At which share of Pb replaced by Sb does the volume per atom of MnCo2Pb (Heusler) come to 13.39 Å³, within 0.03 Å³? We answer this with PBEsol calculations in VASP 6.6.1. Runs are available at 0, 25, 50, 75 and 100 % and at no other setting.

The first run, at 0 %, gives 13.54 Å³. With the first run at an end setting already too high, the search continues in the one direction left open. It tries 50 % and obtains 13.28 Å³. A straight line through the last two runs reaches the target at about 29 %. The nearest available setting, 25 %, gives 13.41 Å³. The result lies within the tolerance, which ends the search after three runs.